Here is the search for a band gap of 3.871 eV, within 0.090 eV, among 13 crystals of space group P31m. Each candidate was calculated in turn with PBE in FLEUR MaX-R8.1. For the geometries, I used structures relaxed with PBEsol. Here are the known values of the mean atomic mass for all the candidates.

| candidate | mean atomic mass (u) |
|---|---|
| Fe2Co3Ni3Pd | 63 |
| Zn2CdO3 | 49 |
| MgZn2O3 | 34 |
| Pt6Si2Ge | 144 |
| FeCo3Ni3Pd2 | 69 |
| ZrMoC | 66 |
| TiMoC | 52 |
| Al3GaB2N6 | 21 |
| MgZn3Cd2O6 | 45 |
| Al2Ga3InN6 | 38 |
| Zr2Hf3TiC3N3 | 70 |
| Sc5AlN6 | 28 |
| AlGa5N6 | 38 |

For crystals of space group P31m, previous results suggest that the mean atomic mass and the band gap mostly move in opposite directions. Candidates with a higher mean atomic mass should therefore have a smaller band gap, and I chose on that basis.

1. Fe2Co3Ni3Pd came first and gave 0.000 eV.
2. Since the result was too low, I moved to a crystal with a lower mean atomic mass, Al3GaB2N6 (21 u), and got 3.888 eV.

That puts it within the tolerance, so I stopped the search with this crystal.